The question here is simple: which biaxial strain in the (110) plane gives Li2AuAsTe4 (P-42m) a volume per atom of 29.147 Å³, to within 0.030 Å³? We answer it step by step with PBEsol calculations in GPAW. Each calculation has to use one of the settings listed here: -2.4, -1.6, -0.8 and 0 %.

The first run, at 0 %, gives 29.655 Å³. So far the value is too high. Since stretching a crystal usually gives it more volume, the next setting to try is -0.8 %, which gives 29.465 Å³. The last two runs define a straight line, which crosses the target near -2.14 %. The closest setting on offer is -2.4 %. It gives 29.138 Å³. This is near enough to 29.147 Å³, so we stop after three runs.

The table below lists every run described above, in the order in which they were carried out.

| strain (%) | volume per atom (Å³) |
|---|---|
| 0 | 29.655 |
| -0.8 | 29.465 |
| -2.4 | 29.138 |